For ZrTaSiC (R3m), we look for the pressure at which the volume per atom equals 14.66 Å³ within 0.03 Å³. Each run uses PBE in VASP. We can run the calculation only at 0, 3, 6 and 9 GPa.

At 0 GPa, the starting point, the calculation yields 15.12 Å³. So far the value is too high. Given that pressure lowers the volume per atom, the search turns to 6 GPa, where the calculation yields 14.64 Å³. At 6 GPa the result, 14.64 Å³, matches 14.66 Å³ within the tolerance. This ends the search. Interpolation places the setting for exactly 14.66 Å³ at about 5.75 GPa.